**Which of the crystals of two elements has the required effective hole mass**

We seek, among 9 crystals of two elements, a crystal whose effective hole mass is 0.75 mₑ to within 0.07 mₑ. Each candidate is calculated in turn using PBE in SIESTA. Structural relaxation was carried out separately, with PBEsol, prior to these calculations. Values of minimum direct gap for the candidates, known from earlier calculations, are given in the table.

| candidate | minimum direct gap (eV) |
|---|---|
| Ga2O3 (R-3c) | 2.91 |
| Hf3N4 (Fd-3m) | 1.02 |
| Ta2O5 (Pmmn) | 2.73 |
| ZrS2 (Pca2_1) | 1.11 |
| Si9Ge (I-4) | 1.25 |
| Si3P4 (P31c) | 0.78 |
| NaSi (C2/c) | 1.26 |
| Si11Ge3 (Imm2) | 0.48 |
| Nb2O5 (Cmmm) | 2.19 |

The choice is guided by a trend seen in earlier results for crystals of two elements: a larger minimum direct gap mostly comes with a larger effective hole mass. Start with Ta2O5. The result is 2.12 mₑ. This result is too high. A crystal with a smaller minimum direct gap is tried next. That is ZrS2, with a minimum direct gap of 1.11 eV. It gives 0.38 mₑ. A straight line through the last two results puts the target at a minimum direct gap of about 1.45 eV. Of the remaining candidates, NaSi comes nearest (1.26 eV). It gives 0.62 mₑ. The result is below target, so a larger minimum direct gap is called for. Nb2O5 has 2.19 eV and comes out at 2.01 mₑ. The search stops here after four runs. The rule and the data collected up to this point place the minimum direct gap of the wanted crystal between 1.26 eV and 2.19 eV, and none of the remaining candidates falls in that range. Of all results, NaSi's value of 0.62 mₑ came closest.